I search for the biaxial strain in the (0001) plane that gives Zr3HfSe8 (P-3m1) a density of 6.245 g/cm³ (tolerance 0.010 g/cm³), calculating with PBE+D3(BJ) in the unnamed plane-wave code. The settings available to me are -0.8, 0, +0.8 and +1.6 %, and no others.

The first setting I try is 0 %. Result: 6.162 g/cm³. The last result is too low, and stretching a crystal usually lowers its density. I therefore chose -0.8 % as the next setting. Result: 6.243 g/cm³. The result matches the target of 6.245 g/cm³ closely enough, so I end the search.